This search targets a volume per atom of 24.08 Å³ (within 0.01 Å³) for KNa3Al2In2 (P-4m2) by varying the strain along [110] under uniaxial stress. All runs use PBEsol in VASP. Calculations were feasible at -0.5, 0, +0.5 and +1 % and at no other setting.

I start at -0.5 % and obtain 23.96 Å³.

At this point my result was too low. It is known that stretching a crystal usually gives it more volume, so the next setting I chose was +0.5 %, and it yielded 24.07 Å³.

The result agrees with 24.08 Å³ within the tolerance, which concluded the search. In total I made two runs.